The question was at which share of Ir replaced by Co the mean nearest-neighbour distance of Ir (fcc) comes to 2.51 Å, within 0.01 Å. We answered it with PBEsol calculations in GPAW. Calculations are available only at 0, 25, 50, 75 and 100 %.

A first calculation at 50 % yielded 2.57 Å. Since one run alone gives no direction and the value was too high, a second run followed at 0 %. It yielded 2.71 Å. From the last two runs, a linear estimate puts the target at about 71 %. The run at the nearest setting, 75 %, yielded 2.51 Å. This lies within the tolerance of the target value. No further runs are needed.